This page records a search among 12 crystals that contain aluminium for a formation energy of -0.7638 eV/atom (tolerance 0.1000 eV/atom). Calculations were done one by one with LDA in VASP.

Earlier calculations already give the volume per atom for all candidates. Here they are:

```
candidate     structure  volume per atom (Å³)
Zn2AlGa2InO8         Pm                10.657
AlAs           wurtzite                22.483
AlGaAg2O4          R-3m                11.096
La2LuAlO6           R-3                12.276
GaAlSb2            Ima2                28.308
Sc2AlInN4          P2/m                10.631
TiAlRu2         Heusler                13.392
TiTaAlC          P6_3mc                13.583
Al2Ga3InN6           Cm                11.418
GaAlN2            P-6m2                10.241
SrTiAl2O6           R32                 9.756
Al2Cu            I4/mcm                14.121
```

I chose the next candidate using a trend from earlier results for crystals that contain aluminium: where the volume per atom is larger, the formation energy is mostly higher as well.

1. The search starts at La2LuAlO6, whose formation energy is -3.7742 eV/atom.
2. Too low. I moved to GaAlSb2, whose volume per atom is larger at 28.308 Å³, and got -0.1247 eV/atom.
3. To bring the value down I chose AlAs, with a smaller volume per atom (22.483 Å³). It gives -0.4625 eV/atom.
4. Above the target, so I went to a smaller volume per atom. Al2Cu (14.121 Å³) gives -0.1903 eV/atom.
5. The result for Al2Cu moved away from the target, against the rule of thumb, so volume per atom is not all that counts. I continued the search. Since the result is above the target, I picked TiAlRu2, with a smaller volume per atom of 13.392 Å³. Its result is -0.7521 eV/atom.

This crystal fits the target within the tolerance, and I stopped the search after five runs.